### Looking through crystals of space group Pmm2 for a target Debye temperature

Which of 15 crystals of space group Pmm2 has a Debye temperature of 247.97 K, within 20.00 K? We calculate the Debye temperature with PET-MAD-S 1.6 in UPET, one candidate at a time.

For every candidate, the mean atomic mass is already known. It is given in the following table.

| candidate | mean atomic mass (u) |
|---|---|
| AlInSbP | 73.6 |
| TiWSi2 | 72.0 |
| ZrHf2TiN4 | 69.0 |
| NbWSiC | 79.2 |
| Zn2Hg2SeS3 | 88.4 |
| TiWC2 | 63.9 |
| MgCdHg2Te4 | 131.0 |
| Ti3WSi4 | 55.0 |
| TiMoN2 | 43.0 |
| PtIrW2 | 188.7 |
| YSc2InN4 | 43.7 |
| Mg3CdTeSeS2 | 57.0 |
| AlGa3BiSb3 | 101.3 |
| TiWGe2 | 94.2 |
| Al2B4AsP5 | 27.2 |

Among crystals of space group Pmm2, earlier results suggest that the Debye temperature is mostly lower when the mean atomic mass is higher. The search makes use of this trend.

The search starts with ZrHf2TiN4, which gives 536.25 K.

Too high. The next choice is AlGa3BiSb3, with a higher mean atomic mass of 101.3 u, and it yields 234.74 K.

The search ends here, as this crystal matches what we were looking for.